# The biaxial strain in the (0001) plane at which HgPbTeSe (P6_3mc) reaches a given minimum direct gap

The question here is what biaxial strain in the (0001) plane brings the minimum direct gap of HgPbTeSe (P6_3mc) to 0.536 eV, within 0.006 eV. Runs with LDA in VASP 6.6.1 are used to find it. The crystal structures had been relaxed with PBE+D3(BJ) before these calculations were made. Calculations exist at 0, +0.8, +1.6 and +2.4 %. Settings in between were not run.

Starting at 0 %, the calculation gives 0.604 eV. The first run used a setting at one end of the available range, and its value came out too high. Only settings on one side of it remain, so the next run uses +0.8 %. It gives 0.570 eV.

Drawing a straight line through the last two results puts the target near +1.60 %. The closest setting that can be used is +1.6 %, and it gives 0.533 eV. With 0.533 eV at +1.6 %, the target of 0.536 eV is reached after three runs.